The task is to find the pressure at which La (P6_3/mmc) has a mean nearest-neighbour distance of 3.5623 Å, within 0.0030 Å. The runs use PBEsol in VASP 6.6.1. Runs can be done only at 0, 0.5, 1 and 1.5 GPa.

To begin, 1 GPa is tried, giving 3.5802 Å. Here the value is too high. It is known that pressure usually brings the atoms closer together, so 1.5 GPa is chosen next. The run gives 3.5606 Å. The search therefore ends here, after two runs, with a result close enough to 3.5623 Å.